For GaAlAs2 (R3m), the question is which biaxial strain in the (0001) plane gives a minimum direct gap of 0.46 eV within 0.04 eV. It is answered with SCAN calculations, run in GPAW 26.7.0. The choice is limited to 0, +1.2, +2.4 and +3.6 %, since these are the only settings at which runs can be made.

The first run, at 0 %, gives 1.21 eV. The first run used a setting at one end of the available range, and its result was too high. Only settings on one side of it remain, so the next run uses +2.4 %, which gives 0.69 eV. A linear estimate from the last two results places the target near +3.5 %, so the next run is at +3.6 %, the closest setting. It gives 0.44 eV. This meets the target of 0.46 eV within the tolerance, and no further runs are needed.